## Finding the biaxial strain in the (11-20) plane that gives AgBiSe2 (R-3m) a target strain normal to the plane

The aim here is to find the biaxial strain in the (11-20) plane at which AgBiSe2 (R-3m) has a strain normal to the plane of 2.66 %, within 0.20 %, using PBE calculations in VASP 6.6.1. The workflow supports runs at the following settings only: -2.4, -1.2, +1.2 and +2.4 %.

The search begins with a run at −1.2 %. The result is 1.21 %. Because a crystal that is stretched in a plane usually gets thinner across it and the current value is too low, the workflow selects −2.4 % as the next setting. It returns 2.53 %. With this value inside the tolerance, the workflow finishes.